**Matching a mean nearest-neighbour distance specification within crystals that contain indium**

This memo reports a search among 13 crystals that contain indium for one with a mean nearest-neighbour distance of 2.12 Å, to within 0.03 Å. Candidates are calculated one after another with RPBE using SIESTA.

Listed below is the mean atomic mass of each candidate, known in advance.

| candidate | structure | mean atomic mass (u) |
|---|---|---|
| MgIn2S4 | spinel | 54.6 |
| La2InRh2 | P4/mbm | 119.7 |
| SrLa2In | Heusler | 120.1 |
| GaInS2 | P4/mmm | 62.2 |
| Y2ScInN4 | P2/m | 49.2 |
| Sc3InO6 | R3 | 34.6 |
| AlInP2 | P-4m2 | 50.9 |
| GaInBiAs | Pmm2 | 117.1 |
| Mg3In3Si2 | Pm | 59.2 |
| Ga3InSb4 | P-43m | 101.4 |
| AlGaInP3 | P3m1 | 50.7 |
| Al11In | Amm2 | 34.3 |
| AlInSbN | Pmm2 | 69.4 |

For crystals that contain indium, earlier results link a higher mean atomic mass to a larger mean nearest-neighbour distance in most cases. The choice of candidates follows that trend.

The first candidate is GaInBiAs, and its mean nearest-neighbour distance comes out as 2.71 Å. Too high. Moving to a lower mean atomic mass, the next candidate is AlInSbN (69.4 u), which gives 2.23 Å. From the last two results, a linear estimate calls for a mean atomic mass of roughly 58.5 u. Next is Mg3In3Si2, with 59.2 u, returning 2.82 Å. Contrary to the trend, Mg3In3Si2 moves the result away from the target. The search proceeds with mean atomic mass as a rough guide only. With the result too high, the search moves to Sc3InO6, whose mean atomic mass is 34.6 u, a lower value. It yields 2.10 Å. The crystal meets the requirement, so no further candidates are checked. Total: four runs.